Finding the strain along [001] under uniaxial stress that gives SnO2 (I4/m) a chosen band gap

The question is at which strain along [001] under uniaxial stress the band gap of SnO2 (I4/m) reaches 1.464 eV, within 0.010 eV. We answer it with vdW-DF-cx calculations in SIESTA. The runs can only be carried out at the following settings: -1.6, -0.8, 0, +0.8 and +1.6 %.

We begin with 0 %, which yields 1.518 eV.

This is too high, and one point alone does not tell us which way to move. The second run, at +1.6 %, gives 1.417 eV.

From a linear estimate through the two most recent runs, the target should lie at about +0.86 %. The next run is at +0.8 %, the nearest available setting, and gives 1.467 eV.

At +0.8 %, with 1.467 eV, the target of 1.464 eV is met after three runs.